# The pressure at which SrLi2SiO4 (P3_121) reaches a chosen lattice parameter a

At which pressure does the lattice parameter a of SrLi2SiO4 (P3_121) reach 4.8590 Å, within 0.0100 Å? Calculations with PBEsol in VASP answer this. Calculations can only be carried out at the following settings: 0, 5, 10 and 15 GPa.

A first run is made at 0 GPa, and it gives 5.0116 Å. It is known that pressure usually shortens the lattice parameters. Since the value so far is too high, this points the search toward 5 GPa, and that setting gives 4.9271 Å. A linear estimate based on the last two runs gives about 9.0 GPa. Running at the nearest setting, 10 GPa, yields 4.8590 Å. The search is therefore complete after three runs, with the result within the tolerance.